### The biaxial strain in its plane at which SnSe (single layer) reaches a set mean nearest-neighbour distance

The task is to find the biaxial strain in its plane at which the mean nearest-neighbour distance of SnSe (single layer) reaches 2.7118 Å, within 0.0004 Å. Calculations with MACE-MPA-0 in MACE answer this. Calculations are available only at 0, +0.75, +1.5 and +2.25 %.

The search starts at 0 %. The result is 2.7178 Å. The first run used an extreme setting. Its value was too high. Only settings on one side remain. The next run uses +0.75 %. It gives 2.7145 Å. A straight line through the last two runs reaches the target at about +1.36 %. The nearest available setting is +1.5 %. It gives 2.7118 Å. The result matches the target of 2.7118 Å within the tolerance. No further run is needed.